**Finding a given estimated Vickers hardness among crystals that contain arsenic**

Which of 13 crystals that contain arsenic comes to an estimated Vickers hardness of 4.9 GPa, give or take 0.1 GPa? To find out, PET-OMAD-S calculations in UPET are run for one candidate at a time.

Earlier calculations give the volume per atom of each candidate, as listed in the table below.

```
candidate      structure  volume per atom (Å³)
Al2GaIn2Sb4As         C2                 29.73
In5Sb2As3          I-4m2                 30.71
GaInAsP             Pmm2                 24.00
Al3InBAs5            R3m                 22.06
Ga2InAs3            P3m1                 24.57
AlGaSbAs              Pc                 25.65
Ga2In2AsN3            Cm                 15.88
In4Sb2AsP             Cm                 30.43
B5SbAsP3             R3m                 13.15
Al5SbAs4            Imm2                 24.02
Al4Sb3As             R3m                 27.52
Al3SbAs2           I-4m2                 24.86
AlIn4As4P             Cm                 26.43
```

The choice is guided by earlier results for crystals that contain arsenic, in which the estimated Vickers hardness mostly falls as the volume per atom rises.

The calculation for In4Sb2AsP, the first candidate, yields an estimated Vickers hardness of 3.3 GPa. To bring the result up, a crystal with a smaller volume per atom is needed, and Al4Sb3As, with a volume per atom of 27.52 Å³, gives 4.4 GPa. A straight line through the last two results puts the target at a volume per atom of about 26.20 Å³. Of the candidates left, AlIn4As4P comes nearest, at 26.43 Å³, and gives 4.1 GPa. With AlIn4As4P the value went the wrong way, despite what the volume per atom suggested, so more than the volume per atom is at work here. Further candidates follow. As the result is too low, the search moves to a smaller volume per atom and takes AlGaSbAs (25.65 Å³), which comes out at 4.7 GPa. Since the result lies below the target, the next candidate should have a smaller volume per atom. The crystal Al3SbAs2, with 24.86 Å³, gives 4.9 GPa. The result lies within the allowed deviation from the target, and this crystal ends the search.